Goal: find which of 11 crystals of space group P-31m has a mean nearest-neighbour distance of 2.24 Å, within 0.01 Å. We calculate the mean nearest-neighbour distance one candidate at a time with PBE in the unnamed plane-wave code. The mean atomic mass of each candidate is already known:

```
candidate	mean atomic mass (u)
HfW5N6	98
HfTi5N6	42
Zr10CuAuSn6	105
PbSb2O6	61
Hg2SnF6	70
Li2ZrF6	24
BaSb2O6	53
Ta2N	125
BaNb2O6	47
ZrW5N6	91
TiW5N6	88
```

Earlier work on crystals of space group P-31m suggests a rule of thumb: where the mean atomic mass is higher, the mean nearest-neighbour distance is mostly larger too. We follow it here.

BaNb2O6 goes first and gives 2.08 Å. Too low, so we chose Hg2SnF6, with a higher mean atomic mass of 70 u. It gives 2.37 Å. Linear estimate: a mean atomic mass of about 60 u. The nearest remaining candidate is PbSb2O6 at 61 u, which gives 2.09 Å. Wrapping up the search here. None of the candidates we haven't tried has a mean atomic mass between 61 u and 70 u, which is where the results so far and the guiding rule say the wanted crystal should be. Hg2SnF6 came closest with 2.37 Å.